Which number of layers gives B2O3 (R-3c) a minimum direct gap of 5.5 eV, within 0.1 eV? To find out, we ran rev-vdW-DF2 calculations in Quantum ESPRESSO at several settings. The calculations are restricted to the following settings: 1, 2, 3 and 4 layers.

The first run, at 1 layer, gives 6.0 eV. The starting setting was at one end of the range, and the value it produced is too high. This leaves only settings on one side to try. We therefore continue with 3 layers, which yields 5.3 eV. The target is enclosed by the runs at 1 layer and 3 layers. A run at 2 layers, between these two, yields 5.5 eV. This is within the tolerance of the target, so the search ends here.